This part of the data set asks at which biaxial strain in the (110) plane the density of GaAlP2 (P-4m2) reaches 3.284 g/cm³, within 0.006 g/cm³. The answer comes from calculations with PET-OMAD-S in UPET. The data set contains runs for -1.2, 0, +1.2 and +2.4 %, and for no other settings.

The search starts at 0 %, where the result is 3.245 g/cm³. At this point the value is too low. The search continues on the side given by the fact that stretching a crystal usually lowers its density, which leads to -1.2 % and a result of 3.285 g/cm³. Since this falls within the tolerance, the search is complete.